For FeO (rock salt), we search for the biaxial strain in the (001) plane that gives an in-plane stress of -3.12 GPa within 0.30 GPa. The runs use LDA in VASP. Calculations are available only at -2, -1, +1 and +2 %.

At +2 %, the result is 3.60 GPa.

The value so far is too high. Since more stretching needs more tensile stress, the next run uses -1 %. It gives -1.96 GPa.

The last two runs suggest, by a straight line, about -1.6 %. The closest setting we can use is -2 %. It yields -3.06 GPa.

The target is reached within the tolerance. In total, three runs were made.